The aim was to find the biaxial strain in the (0001) plane for which the mean nearest-neighbour distance of Cd4TeSe2S (P3m1) equals 2.6050 Å to within 0.0007 Å. To this end, Stillinger-Weber calculations were run with LAMMPS 22 Jul 2025. For this search, computations are limited to the settings -1, -0.5, 0, +0.5 and +1 %.

The search was started at +1 %. The result was 2.6144 Å.

So far the result is too high. It is known that stretching a crystal usually moves its atoms apart. Accordingly, +0.5 % is chosen as the next setting, and 2.6114 Å is obtained.

The last two results, joined by a straight line, place the target at about -0.57 %. At -0.5 %, the nearest setting available, 2.6050 Å was obtained.

This lies within the tolerance, and the search is ended.